The aim is to identify, among 9 crystals of space group P2_1/m that contain oxygen, a crystal with a band gap on the k-point mesh of 4.0 eV within 0.1 eV, calculating the band gap on the k-point mesh of one candidate after another with PBE+U in VASP. Gaps under 0.1 eV are given as zero. Earlier calculations give the volume per atom of each candidate, as listed in the table below.

```
candidate   volume per atom (Å³)
BaV3O8                     14.23
CdFe2GeO5                  12.76
Li2Mn2B2O7                 10.37
Ca2NbFeO6                  12.11
V3SnO7                     12.24
V2CrTlO8                   15.12
K3GdP2O8                   14.72
Cs2NaVO4                   20.49
Cs3LaV2O8                  19.74
```

Among crystals of space group P2_1/m that contain oxygen, a larger volume per atom has generally gone together with a larger band gap on the k-point mesh in earlier results, which helps to decide which candidate to try.

1. First to be calculated is Cs3LaV2O8, which comes out at 3.7 eV.
2. Since the result lies below the target, the next candidate should have a larger volume per atom. The crystal Cs2NaVO4, with 20.49 Å³, gives 4.0 eV.

This result lies within the tolerance, and the crystal is the one sought.